For Ge (diamond), the share of Ge replaced by C is sought at which the maximum zone-centre vibration frequency comes to 984 cm⁻¹, within 50 cm⁻¹. Each run is a calculation with GFN1-xTB in tblite 0.8.0. The set of settings at which calculations were possible is limited to 0, 25, 50, 75 and 100 %.

The starting point is 0 %, for which the calculation returns 226 cm⁻¹. A value that is too low at an extreme setting leaves only one direction open. Accordingly, 25 % was examined next, and it gave 440 cm⁻¹. The last two results, joined by a straight line, indicate a setting of about 89 %. The next run uses the closest available value, 100 %, and gives 1320 cm⁻¹. Drawing a straight line through the two most recent results suggests about 71 %. The run is therefore made at 75 %, the nearest available setting, and yields 1013 cm⁻¹. With this result inside the tolerance, the search is complete after four runs.